## Identification of a crystal with a given formation energy among crystals of space group P-31m that contain tellurium

For 8 crystals of space group P-31m that contain tellurium, the formation energy is not yet known. The crystal that reaches -0.26 eV/atom, within 0.03 eV/atom, is located by calculating the candidates successively with r2SCAN in VASP. The following table gives the mean atomic mass of every candidate, which is available beforehand:

```
candidate	mean atomic mass (u)
LaCrTeO6	46
Mg5ZnTe6	79
MgZnTe2	86
CaZnTe2	90
SrGeTeS6	53
CaZn5Te6	94
MgZn5Te6	93
AuPd2Te6	131
```

Earlier results for crystals of space group P-31m that contain tellurium show that those with a higher mean atomic mass mostly have a higher formation energy. This guides the choice of candidates.

Starting with CaZn5Te6, one obtains a formation energy of -0.45 eV/atom.

The value lies below the target. The search therefore turns to AuPd2Te6, whose mean atomic mass of 131 u is higher, and obtains -0.25 eV/atom.

The search thus ends with this crystal, whose value matches the target of -0.26 eV/atom within the tolerance.